A target minimum direct gap among crystals that contain germanium

We want to find, among 9 crystals that contain germanium, a crystal whose minimum direct gap is 1.65 eV, allowing 0.20 eV. The minimum direct gap is calculated for one candidate after another with PBE+D3(BJ) in ABINIT. The crystal structures were relaxed beforehand with PBEsol.

Each candidate's mean atomic mass is known in advance. Here they are.

<table>
<tr><th>candidate</th><th>mean atomic mass (u)</th></tr>
<tr><td>MgGeN2 (P3m1)</td><td>31</td></tr>
<tr><td>CsNaGeCl6 (F-43m)</td><td>49</td></tr>
<tr><td>Si5GeN8 (Pm)</td><td>23</td></tr>
<tr><td>CsNaGeH6 (F-43m)</td><td>26</td></tr>
<tr><td>SiGeO4 (P6_3)</td><td>27</td></tr>
<tr><td>GeSiC2 (R3m)</td><td>31</td></tr>
<tr><td>Si2GeN4 (Cc)</td><td>26</td></tr>
<tr><td>CsNaGeBr6 (F-43m)</td><td>79</td></tr>
<tr><td>SiGe3O8 (Cmmm)</td><td>31</td></tr>
</table>

For crystals that contain germanium, earlier results suggest that where the mean atomic mass is higher, the minimum direct gap is mostly smaller. That points us toward the next candidate.

Our first choice is SiGe3O8. The result is 2.27 eV. We are above the target, so we move to a higher mean atomic mass and take CsNaGeCl6 (49 u). The result is 1.53 eV. The calculation for CsNaGeCl6 gives 1.53 eV, close enough to 1.65 eV, and we stop after two runs.